The pressure at which AlB5P6 (Amm2) reaches a target lattice parameter a

This section records a search for the pressure that brings the lattice parameter a of AlB5P6 (Amm2) to 6.56 Å, with a tolerance of 0.04 Å. All runs use LDA in CP2K. Calculations are available only at the following settings: 0, 1.5, 3 and 6 GPa.

Starting at 6 GPa, the result is 6.17 Å. Because pressure usually shortens the lattice parameters, a value that is too low points the search towards 1.5 GPa, where the result is 6.68 Å.

The last two runs, joined by a straight line, point to about 2.6 GPa. The nearest setting that can be used is 3 GPa, giving 6.47 Å. No setting meets the tolerance. The neighbouring settings 1.5 GPa and 3 GPa give results on either side of the target of 6.56 Å, but neither is close enough. The nearer is 3 GPa, at 6.47 Å, and linear interpolation between the two places the target at about 2.4 GPa.